Finding the pressure that gives AlB3N4 (Imm2) the band gap we want

We now use GPAW 26.7.0 and PBE0@PBE to find out at what pressure the band gap of AlB3N4 (Imm2) comes to 4.32 eV, allowing a tolerance of 0.01 eV. These calculations start from crystal structures that had been relaxed with another method, namely PBE+D3(BJ). Each calculation has to use one of the settings listed here: 0, 0.5, 1 and 2 GPa.

Our first calculation is at 0 GPa. The result is 4.62 eV. Our first run sat at one end of the range of settings, and the value it gave was too high. The only way forward is towards the other end, so we try 0.5 GPa next and obtain 4.54 eV. A straight line through the last two runs reaches the target at about 1.87 GPa. The nearest setting available is 2 GPa, which gives 4.33 eV. This is near enough to 4.32 eV, so we stop after three runs.

The table below lists every run described above, in the order in which they were carried out.

```
pressure (GPa)  band gap (eV)
0                        4.62
0.5                      4.54
2                        4.33
```